The workflow calculates the mean nearest-neighbour distance of 10 crystals that contain copper, one at a time. It stops when a result lies within 0.03 Å of 2.29 Å. The calculations use PET-MAD-S 1.6 in UPET.

The mean atomic mass of every candidate is already known and is listed below.

| candidate | structure | mean atomic mass (u) |
|---|---|---|
| CuF | P6_3/mmc | 41.27 |
| Cu3AgSb4S8 | Pm | 65.13 |
| Al4Cu | Immm | 34.29 |
| InCuNF | P3m1 | 52.84 |
| CuAu2Sn3 | R-3c | 135.60 |
| CuAuSn | I4/mmm | 126.41 |
| Cu2AgSn | F-43m | 88.42 |
| Cu2SeS | P3m1 | 59.53 |
| ZnCu5BiAsP2 | Amm2 | 72.90 |
| La2CuAgSb4 | P-4m2 | 117.03 |

For crystals that contain copper, earlier results show a trend. Where the mean atomic mass is higher, the mean nearest-neighbour distance is mostly larger. The choice of candidates follows this trend.

Candidate one is CuAuSn. It yields 2.69 Å. The value is too high. Cu2AgSn is calculated next, because its mean atomic mass of 88.42 u is lower. The result is 2.74 Å. For Cu2AgSn, the value went the wrong way. The mean atomic mass alone does not determine the result. The search goes on. Since the value is too high, the next crystal needs a lower mean atomic mass. CuF has a mean atomic mass of 41.27 u. Its calculated value is 2.01 Å. The last two results define a straight line in mean atomic mass. This line meets the target near 59.35 u. Cu2SeS is nearest to that, at 59.53 u, and gives 2.27 Å. This is the crystal the search was looking for. It was found after four runs.